### Tuning the density of Co3Rh (Pmm2) by strain along [001] under uniaxial stress

We search for the strain along [001] under uniaxial stress that brings the density of Co3Rh (Pmm2) to 9.608 g/cm³, with a tolerance of 0.010 g/cm³. Each run uses MACE-MPA-0 in MACE. The choice of settings is limited to -3, -1.5, 0, +1.5 and +3 %.

At 0 %, the first calculation yields 9.743 g/cm³. It is known that stretching a crystal usually lowers its density. The value so far is too high, so the next run uses +1.5 %, with a result of 9.678 g/cm³.

A straight line through the last two runs reaches the target at about +3.1 %. The nearest available setting is +3 %, which gives 9.610 g/cm³. This falls within the tolerance. The search is complete after three runs.